Using PBEsol in VASP, we search for the share of Ag replaced by Na at which the longitudinal speed of sound of AgCl (rock salt) equals 3.85 km/s to within 0.06 km/s. The calculations, however, can be carried out only at 0, 25, 50 and 100 %, so any answer has to come from among these settings.

At 25 %, the first calculation gives a value of 3.58 km/s. The value is below the target, but from one run alone we cannot tell in which direction to go. A second run at 0 % gives 3.39 km/s. If we draw a straight line through the last two results, it meets the target at roughly 61 %. We therefore run at 50 %, the closest setting available, and obtain 3.83 km/s. Since this is within the tolerance of the target, the search ends at this point.